In this example, runs with r2SCAN+rVV10 in VASP 6.6.1 are made at different settings of number of layers until the ionisation energy of SnSe2 (CdI2 type) lies within 0.005 eV of 6.291 eV. Structural relaxation preceded the calculations and was done with PBE+D3(BJ). Calculations are available only at the following settings: 1, 2, 3 and 4 layers.

We begin at 3 layers, which yields 6.240 eV. The value is too low. To learn which way it moves, a second run is made at 4 layers, and the result is 6.175 eV.

The value moved away from the target, so the direction is reversed. At 1 layer the result is 6.294 eV. This meets the target of 6.291 eV within the tolerance. The search is complete.